## Finding the right strain along [0001] under uniaxial stress for a chosen minimum direct gap in Ga4TeSe3 (P3m1)

At which strain along [0001] under uniaxial stress does the minimum direct gap of Ga4TeSe3 (P3m1) reach 0.398 eV, to within 0.006 eV? Calculations with PBEsol in GPAW 26.7.0 can answer that. Structural relaxation was done beforehand, with PBE+D3(BJ). Runs are possible at -0.5, 0, +0.5 and +1 %, and at no other settings.

To begin with, a calculation at 0 % yields 0.358 eV. Too low, then. To learn which way the value moves, a second calculation at +0.5 % follows, and it yields 0.399 eV. That is within the tolerance, so the search ends after two runs.